The aim here is to find the biaxial strain in the (001) plane at which the strain normal to the plane of Mn3Al (I4/mmm) reaches -3.34 %, to within 0.30 %. This was done with calculations using optB86b-vdW in VASP. Because the available runs cover just -2, -1, +1 and +2 %, the question can only be answered to the resolution of these settings.

A first run was made at -2 %, and the result is 3.10 %. It is known that a crystal that is stretched in a plane usually gets thinner across it. As the result up to this point was too high, this pointed towards +1 %, which gave -1.68 %. A linear estimate from the last two runs puts the target at roughly +2.0 %, so the next run was at +2 %, the closest setting available. It gives -3.47 %. Since this is within the tolerance, the search stopped at this point, having taken three runs.